The target is a density of 12.149 g/cm³ for ZrHfRe2Si2 (Amm2), within 0.006 g/cm³. To find the strain along [100] under uniaxial stress that gives it, runs with PBE in VASP were made. For this search, the permitted settings are -2.25, -1.5, -0.75 and 0 % and no others.

The search begins at -2.25 %, which gives 12.187 g/cm³. It is known that stretching a crystal usually lowers its density. As the current value is too high, the next setting is -1.5 %, and it gives 12.145 g/cm³. The target of 12.149 g/cm³ is met within the tolerance, and no further runs are needed.